Which of 9 crystals of space group P3m1 has a formation energy of -0.5260 eV/atom, within 0.1000 eV/atom? The formation energy is calculated with SevenNet-0+D3(BJ) in SevenNet 0.13.0, one candidate at a time.

The volume per atom of each candidate is known from earlier calculations and is listed below.

| candidate | volume per atom (Å³) |
|---|---|
| In4TeSeS2 | 28.72 |
| LaScO3 | 13.81 |
| Ga4Se3S | 24.00 |
| Rb2KNb3O9 | 13.71 |
| LiAsO2 | 12.68 |
| AlGa3In2As6 | 24.70 |
| Bi5SbSe6 | 29.00 |
| LaAlO3 | 12.89 |
| Ga3InS4 | 22.63 |

Earlier results for crystals of space group P3m1 show that those with a larger volume per atom mostly have a higher formation energy. This guides the choice of candidates.

The calculation for Rb2KNb3O9, the first candidate, gives a formation energy of -2.4864 eV/atom.

The value is too low. Moving to a larger volume per atom, we calculate AlGa3In2As6, whose volume per atom is 24.70 Å³, and obtain -0.2640 eV/atom.

A straight line through the last two results puts the target at a volume per atom of about 23.40 Å³. Of the remaining candidates, Ga4Se3S comes nearest (24.00 Å³) and gives -0.6083 eV/atom.

The search ends here after three runs: this crystal meets the target.